The goal is a lattice parameter a of 4.81 Å for BN (zinc blende), give or take 0.07 Å. The question is what share of B replaced by In gets there. We use PBEsol calculations in Quantum ESPRESSO to find out. Runs were possible at a fixed set of settings only. These were 0, 25, 75 and 100 %.

The search begins at 0 %, with a result of 3.61 Å.

The first run sat at one end of the range of settings, and its value was too low. That leaves only settings on one side. The next run uses 75 %. It gives 4.62 Å.

Draw a straight line through the last two points. It reaches the target near 89 %. At 100 %, the nearest option, the result is 4.98 Å.

No setting hits the target. 75 % and 100 % sit next to each other, and their results bracket 4.81 Å. Both miss by more than the tolerance allows. 100 % comes closest, at 4.98 Å. Drawing a straight line between them puts the target near 88 %.